Runs with PET-OMAD-S in UPET determine the share of S replaced by Se at which MgS (rock salt) has a Debye temperature of 398.2 K, within 6.0 K. Runs are possible at 0, 50, 75 and 100 % only.

The first run, at 100 %, gives 382.1 K. The opening run takes the outermost setting and falls short of the target. No setting lies further out, so the next candidate is 50 %. It gives 452.2 K. The target lies between the results at 50 % and 100 %, so the next run uses 75 %, which lies between them. It gives 412.6 K. The settings 75 % and 100 % are neighbours, and the target of 398.2 K lies between their results, but neither result falls within the tolerance. The closest is 75 %, with 412.6 K. A straight line between the two results reaches the target at about 87 %.